Among 11 crystals of space group P-3m1, the one sought has a longitudinal speed of sound of 6.16 km/s, allowing 0.10 km/s. Its longitudinal speed of sound is obtained candidate by candidate with PET-OMat-S in UPET 0.3.1. Known values of mean atomic mass for all candidates are listed below.

```
candidate    mean atomic mass (u)
Al6Cu2Pt                     53.8
Ta2VC3                       74.8
Co6Ag                        65.9
MgPb2S3                      89.1
TiCrSe2                      64.5
Ni7RuSi4                     52.0
Ni3Au5Sn8                   131.9
TiNb3Al2Ru6                  82.2
Ba2LaAl3O9                   42.6
YAlN2                        36.0
CoCu2                        62.0
```

Earlier results for crystals of space group P-3m1 show that those with a higher mean atomic mass mostly have a lower longitudinal speed of sound. This guides the choice among the candidates. Ba2LaAl3O9 comes first. Its longitudinal speed of sound is 6.52 km/s. Too high a value calls for a higher mean atomic mass. The candidate Ni7RuSi4, with 52.0 u, is calculated next and gives 6.22 km/s. Here the crystal that was looked for is found, and no further candidates are needed.